The task is to pick from 14 crystals that contain selenium the one whose volume per atom comes within 0.4 Å³ of 19.8 Å³. Calculations with LDA in CP2K 2026.2 are run for one candidate at a time.

For each candidate we already know the mean atomic mass, as shown in the following table.

```json
[
  {"candidate": "ZrSe2", "structure": "P4_2/nmc", "mean atomic mass (u)": 83.1},
  {"candidate": "Bi4Se5S", "structure": "C2/m", "mean atomic mass (u)": 126.3},
  {"candidate": "ZnSnTeSe", "structure": "Pm", "mean atomic mass (u)": 97.7},
  {"candidate": "Hg5TeSe4", "structure": "I-4m2", "mean atomic mass (u)": 144.6},
  {"candidate": "Bi4Te3Se3", "structure": "Cm", "mean atomic mass (u)": 145.6},
  {"candidate": "Ga2TeSe", "structure": "Cm", "mean atomic mass (u)": 86.5},
  {"candidate": "SnPbSeS", "structure": "C2", "mean atomic mass (u)": 109.2},
  {"candidate": "SnPbSe2", "structure": "Pmm2", "mean atomic mass (u)": 121.0},
  {"candidate": "Hg4Te3Se", "structure": "P-4m2", "mean atomic mass (u)": 158.0},
  {"candidate": "ZnSe2", "structure": "P6_3/mmc", "mean atomic mass (u)": 74.4},
  {"candidate": "CdSe", "structure": "wurtzite", "mean atomic mass (u)": 95.7},
  {"candidate": "GaAg2BSe3S", "structure": "P1", "mean atomic mass (u)": 70.7},
  {"candidate": "HgPbSeS", "structure": "R3m", "mean atomic mass (u)": 129.7},
  {"candidate": "Cd2Hg2Te2SeS", "structure": "Pmm2", "mean atomic mass (u)": 124.0}
]
```

The search is guided by a trend seen in earlier results for crystals that contain selenium. In these, the ones with a higher mean atomic mass mostly have a larger volume per atom as well.

Beginning with ZnSnTeSe, we find 27.3 Å³. Since the result is too high, we choose ZnSe2, whose mean atomic mass of 74.4 u is lower. The calculation gives 19.6 Å³. This crystal is therefore the one we were looking for.